Which of 16 crystals of space group P-4m2 has an effective electron mass of 0.275 mₑ, within 0.020 mₑ? We calculate the effective electron mass with LAK in VASP 6.6.1, one candidate at a time. Earlier calculations give the minimum direct gap of each candidate, as the following table lists.

```
candidate  minimum direct gap (eV)
Zn2SeO                       1.125
Al2SbAs                      1.319
Zn2TeSe                      1.687
YGaN2                        2.304
GaAlAs2                      1.722
LaTaO4                       3.233
Zn2SeS                       2.443
ScInN2                       2.403
GaAlN2                       3.631
InBN2                        1.265
B2PN                         1.131
GaAlSb2                      0.850
AlInAs2                      1.351
GePbC2                       0.374
GaAlP2                       2.448
GaInP2                       1.635
```

For crystals of space group P-4m2, previous results indicate that minimum direct gap and effective electron mass mostly rise together, so that a larger minimum direct gap points to a larger effective electron mass. This serves as a guide in the search. We take AlInAs2 first and obtain an effective electron mass of 0.092 mₑ. We are below the target and move to YGaN2, whose minimum direct gap of 2.304 eV is larger. This gives 0.244 mₑ. A straight line through the last two results puts the target at a minimum direct gap of about 2.498 eV. Among the remaining candidates, GaAlP2 comes nearest (2.448 eV), and it gives 0.557 mₑ. The value lies above the target. We therefore choose ScInN2, with a smaller minimum direct gap of 2.403 eV, and obtain 0.288 mₑ. With this crystal the search reaches its goal. It takes four runs in all.